## Finding the pressure that sets the mean nearest-neighbour distance of CsPb2Cl5 (I4/mcm)

At which pressure does the mean nearest-neighbour distance of CsPb2Cl5 (I4/mcm) reach 2.9432 Å, within 0.0020 Å? PBE calculations in SIESTA are used to find out. Runs are available only at 0, 1, 2 and 3 GPa.

The first run, at 0 GPa, gives 2.9694 Å. Because pressure usually brings the atoms closer together, a value that is too high calls for a move toward 1 GPa. That run gives 2.9571 Å.

A linear estimate from the last two runs puts the target near 2.1 GPa. The closest setting available is 2 GPa, and it yields 2.9439 Å. The result matches the target of 2.9432 Å within the tolerance, so the search stops after three runs.

For reference, the runs are listed below in the order performed.

| pressure (GPa) | mean nearest-neighbour distance (Å) |
|---|---|
| 0 | 2.9694 |
| 1 | 2.9571 |
| 2 | 2.9439 |